Calculations with PET-OMat-S in UPET were used to find the pressure at which the density of GeO2 (rutile) came to 6.057 g/cm³, to within 0.020 g/cm³. Runs were available for 0, 4, 8 and 16 GPa, and only for these.

The run at 0 GPa came first and yielded 5.934 g/cm³. It is known that pressure raises the density. With the value too low, 8 GPa was chosen next and gave 6.157 g/cm³. From the last two runs, a linear estimate placed the target near 4.4 GPa. Since 4 GPa was the closest available setting, it was used, giving 6.051 g/cm³. With this the target of 6.057 g/cm³ was met within the tolerance, and the search stopped.